For La2ScFeSe6 (Fm-3m), we search for the pressure that brings the mean nearest-neighbour distance to 2.5407 Å within 0.0010 Å. Each run is a PBEsol calculation in VASP 6.6.1. Only the settings 0, 1, 2 and 3 GPa can be computed, and the search is restricted to these values.

Our starting point is 0 GPa, which gives 2.5596 Å. The result so far is too high, and pressure usually brings the atoms closer together. On that basis the search continues with 1 GPa, which returns 2.5501 Å. From the last two runs, a linear estimate gives about 2.0 GPa. At 2 GPa, the nearest available setting, the result is 2.5408 Å. With this result inside the tolerance, the search is complete. It took three runs in total.